Task: find which of 10 crystals of three elements has a maximum zone-centre phonon frequency without LO shift of 417.85 cm⁻¹, within 20.00 cm⁻¹. Maximum zone-centre phonon frequency without LO shift is calculated one candidate at a time with SevenNet-l3i5 in SevenNet 0.13.0. The table gives the known mean atomic mass of every candidate.

| candidate | structure | mean atomic mass (u) |
|---|---|---|
| Co3RhRu4 | Pmm2 | 85.5 |
| NiPdSn8 | C222 | 111.5 |
| Sc4InN5 | Immm | 36.5 |
| Cs4KF5 | C2/m | 66.6 |
| Sr2AgO4 | I4/mmm | 49.6 |
| NbNi2Rh | P4/mmm | 78.3 |
| AlW6Si | Pm-3 | 144.8 |
| HfNiGe | half-Heusler | 103.3 |
| TiAlCo | half-Heusler | 44.6 |
| TiC2O6 | C222 | 18.7 |

The choice is guided by earlier results for crystals of three elements: where the mean atomic mass is higher, the maximum zone-centre phonon frequency without LO shift is mostly lower.

1. The search starts with HfNiGe: maximum zone-centre phonon frequency without LO shift is 194.46 cm⁻¹.
2. Cs4KF5 follows, chosen for its lower mean atomic mass of 66.6 u. Result: 204.96 cm⁻¹.
3. The result is below target. Next is Sc4InN5, with a lower mean atomic mass of 36.5 u, giving 607.68 cm⁻¹.
4. A straight line through the last two results puts the target at a mean atomic mass of about 50.7 u. Closest among those left is Sr2AgO4 (49.6 u), which gives 559.54 cm⁻¹.

The results and the guiding rule place the required mean atomic mass between 49.6 u and 66.6 u, for a target of 417.85 cm⁻¹. No remaining candidate has a mean atomic mass in that range, so the search ends here. The nearest value obtained was 559.54 cm⁻¹, for Sr2AgO4.